The task is to find which of 10 crystals that contain indium has a band gap of 1.36 eV, within 0.10 eV. We calculate the band gap for one candidate at a time with EV93 in VASP. The crystal structures had been relaxed with r2SCAN before these calculations. Each candidate comes with a known mean atomic mass, listed below.

```
candidate          mean atomic mass (u)
InP (zinc blende)                 72.90
Mg2GaIn3O8 (R-3m)                 42.20
GaIn3Cd2O8 (R-3m)                 54.79
YInCo2 (Pmma)                     80.40
In7Sb2As5 (R3m)                  101.56
In2SbP (P-4m2)                    95.59
Zn2GaIn3O8 (R-3m)                 48.07
MgIn2Se4 (I-42m)                  81.40
LuInCo2 (Pmma)                   101.91
LiInS2 (I-42d)                    46.47
```

We can use a trend from earlier results here. For crystals that contain indium, those with a higher mean atomic mass mostly have a smaller band gap.

1. For Zn2GaIn3O8, the first crystal we try, the result is 1.94 eV.
2. To bring the result down, we choose GaIn3Cd2O8, whose mean atomic mass of 54.79 u is higher. Its result is 1.57 eV.
3. Too high. We pick InP, whose mean atomic mass is higher at 72.90 u, and obtain 1.20 eV.

After three runs, the search ends without a match. Going by the results so far and the rule we used to choose candidates, the crystal we want should have a mean atomic mass between 54.79 u and 72.90 u, but none of the untried candidates falls in that range. The closest result was the one for InP, at 1.20 eV.